The lattice parameter c of ZnO (wurtzite) as a function of pressure: work so far

We want to find the pressure at which the lattice parameter c of ZnO (wurtzite) comes to 5.10 Å, to within 0.01 Å, using LDA calculations in VASP. The available settings are 0, 4, 8 and 12 GPa, and any answer must come from this list.

Our first calculation was done at 0 GPa. It gives 5.17 Å. Our current value was too high. Physics helps here: pressure usually shortens the lattice parameters. That fixes the side of the next setting, 8 GPa, and the run there gave 5.09 Å. This result is inside the tolerance, so the search is complete. For exactly 5.10 Å, interpolation between the runs gives a setting of about 7.00 GPa.